Hunting through crystals that contain silicon for a target maximum zone-centre phonon frequency without LO shift

My aim was a crystal with a maximum zone-centre phonon frequency without LO shift of 215 cm⁻¹, within 20 cm⁻¹, chosen from 17 crystals that contain silicon. I calculated each candidate's maximum zone-centre phonon frequency without LO shift in turn with PET-OMat-S in UPET. Before choosing, it helps to look at the mean nearest-neighbour distance of the candidates, which earlier calculations have already supplied. The table below gathers them.

| candidate | mean nearest-neighbour distance (Å) |
|---|---|
| NiIrSi2 (P4mm) | 2.370 |
| Co3Ni5Si2Ge2 (P3m1) | 2.345 |
| SiGe4Sn (P3m1) | 2.493 |
| TaSiGe2 (P3m1) | 2.442 |
| ZrTa7Si8 (Amm2) | 2.659 |
| WMoSi (half-Heusler) | 2.590 |
| ZrHf3Si3Ge (Pm) | 2.605 |
| PdPtSi (P-62m) | 2.448 |
| Si3Sn3N8 (R3) | 1.816 |
| Li4SiGeS6 (P1) | 2.237 |
| PtMoSi (half-Heusler) | 2.568 |
| NbCrSi4N6 (P-3m1) | 1.974 |
| TiSiSnC (Pmm2) | 2.147 |
| Si3Ge2SnC2 (Amm2) | 2.093 |
| NiCu2PtSi4 (Pm) | 2.363 |
| TaNiSi (half-Heusler) | 2.450 |
| CoCuSiGe (Pmc2_1) | 2.330 |

To pick the next candidate, I leaned on a pattern seen in earlier results for crystals that contain silicon: where the mean nearest-neighbour distance is larger, the maximum zone-centre phonon frequency without LO shift is mostly lower.

The search opens with NbCrSi4N6, whose maximum zone-centre phonon frequency without LO shift turns out to be 714 cm⁻¹.

Since the value is too high, I chose PtMoSi, with a mean nearest-neighbour distance of 2.568 Å, which is larger. The result is 216 cm⁻¹.

This is the crystal I was looking for, and the search ends after two runs.